## A target band gap among crystals that contain zirconium

Among 13 crystals that contain zirconium, we look for one with a band gap of 6.4 eV, to within 0.1 eV. Each candidate is calculated in turn with PBE, using the unnamed code.

The table below lists the known mean atomic mass of each candidate.

| candidate | mean atomic mass (u) |
|---|---|
| Sr4ZrSn3O12 (P4/m) | 49 |
| ZrZnF6 (Fm-3m) | 34 |
| ZrNbC2 (P-6m2) | 52 |
| Zr2V2WMo (C2/m) | 94 |
| Zr5CuPb3 (P6_3/mcm) | 127 |
| ZrTiO4 (P4/nbm) | 34 |
| Zr3Hf2N5 (R-3m) | 70 |
| ZrHf2SnS8 (I-42m) | 69 |
| SrZr2PbO6 (Pmm2) | 57 |
| ZrHf2NbO8 (R3m) | 56 |
| ZrTiO4 (P2_1) | 34 |
| ZrNbAlN3 (I4mm) | 42 |
| Zr2GeSnO8 (I-42m) | 42 |

In earlier results for crystals that contain zirconium, the mean atomic mass and the band gap mostly move in opposite directions: a higher mean atomic mass tends to come with a smaller band gap. This informs which candidate we take. The first candidate is ZrNbAlN3, and its band gap comes out as 0.0 eV. That is too low, so we turn to a crystal with a lower mean atomic mass: ZrZnF6, whose mean atomic mass is 34 u. It gives 6.4 eV. That matches the target of 6.4 eV, so this crystal is the one sought.